The pressure is sought at which the density of CsHgF3 (cubic perovskite) reaches 6.934 g/cm³, within 0.040 g/cm³. This is answered by calculations with r2SCAN in GPAW. Runs are possible only at 0, 2.5, 5 and 10 GPa.

The starting point is 0 GPa. There, 6.663 g/cm³ is found. The present value is too low. The side to search is set by a known relation: pressure raises the density. Accordingly 5 GPa is used. It yields 7.143 g/cm³. From a linear estimate, the target is expected near 2.8 GPa. So 2.5 GPa is used, as the closest setting. The result is 6.920 g/cm³. This is within the tolerance, and the search ends.